## Search among crystals of space group P3m1 that contain phosphorus for a target lattice parameter a

Search over 14 crystals of space group P3m1 that contain phosphorus for a lattice parameter a of 3.480 Å, to within 0.040 Å. Calculations: PBE+D3 in CP2K, one crystal at a time. The table gives the mean atomic mass of every candidate, already known before the search.

| candidate | mean atomic mass (u) |
|---|---|
| AlInSbP | 73.6 |
| In3SbAsP | 95.4 |
| In3As2P | 87.5 |
| InBPN | 42.7 |
| Ga3AsP2 | 57.7 |
| In2SbP | 95.6 |
| Ga2InSbP2 | 73.0 |
| Ga3SbAsP | 72.8 |
| B3SbAsP | 43.3 |
| ZnGeAsP | 61.0 |
| Al3SbAsP | 51.4 |
| AlBP2 | 24.9 |
| Ga2InP3 | 57.9 |
| ZnPbAsP | 94.6 |

For crystals of space group P3m1 that contain phosphorus, a higher mean atomic mass has mostly gone with a larger lattice parameter a in earlier results. This guides the choice here. First candidate: Ga2InP3, lattice parameter a 3.980 Å. Going to a lower mean atomic mass because the value is too high: AlBP2, mean atomic mass 24.9 u, result 3.502 Å. This crystal meets the target of 3.480 Å. Search ended after two runs.